This entry finds the biaxial strain in the (001) plane at which the mean nearest-neighbour distance of AlGa2SbAs2 (I-4m2) reaches 2.4962 Å, within 0.0007 Å. Calculations with PBEsol in VASP supply each value. Only the settings -0.5, 0, +0.5 and +1 % are available for this search.

A first run at +1 % returns 2.5101 Å.

The value so far is too high. Since stretching a crystal usually moves its atoms apart, the search moves to 0 %, which gives 2.5011 Å.

By a linear estimate from the last two runs, the target lies at about −0.54 %. At the nearest setting, −0.5 %, the result is 2.4967 Å.

This lies within the tolerance, so the search stops here.